Goal: the pressure that brings the band gap of Sc4Ga3BN8 (Pm) to 3.41 eV, within 0.02 eV. Each run is a calculation with GLLB-SC in GPAW. Structural relaxation was done beforehand with PBE. The calculations can be set up at 0, 1.5, 3 and 6 GPa, and at no other settings.

The run at 3 GPa comes out at 3.49 eV.

That is higher than wanted. A second run at 1.5 GPa, to find the direction, gives 3.40 eV.

This meets the target of 3.41 eV within the tolerance, which ends the search.